Among 10 films with (010) faces, one with an ionisation energy of 5.029 eV to within 0.040 eV is sought. Each candidate in turn is calculated with PBEsol in GPAW. The band gap of every candidate is known from previous calculations and is collected in the following table.

```
candidate          crystal structure             film  band gap (eV)
Ga2HgSe2(010)                   C2/m            3.7 Å          1.248
Ge5Sn(010)                      Imm2  6.2 Å, H-capped          0.569
Ga5SbAs4(010)                     Cm            8.1 Å          0.848
Al5InAs6(010)                     Cm           18.3 Å          0.851
CsInSe3(010)                  P2_1/c           11.8 Å          1.572
Y3AlO6(010)                       Cm            3.5 Å          2.996
Bi3SbTe3S3(010)                   Cm            6.3 Å          0.815
Li2ScBiS4(010)                  C2/m            3.8 Å          2.759
CsPbI3(010)                     Pnma            7.1 Å          2.469
Mg2Cd3Te3Se2(010)                 Cm            6.7 Å          1.840
```

For films with (010) faces, previous results indicate that the ionisation energy is mostly higher where the band gap is larger. The search uses this to select candidates.

CsPbI3(010) is taken first, with a result of 5.879 eV.

Since the value is too high, Al5InAs6(010) is chosen next for its smaller band gap of 0.851 eV. It yields 5.264 eV.

The value exceeds the target, so the search moves to a smaller band gap, taking Ge5Sn(010) (0.569 eV). Its result is 4.330 eV.

A straight line through the last two results puts the target at a band gap of about 0.780 eV. Among the crystals left, Bi3SbTe3S3(010) comes nearest, with 0.815 eV, and it gives 5.042 eV.

This crystal meets the target, and the search ends after four runs.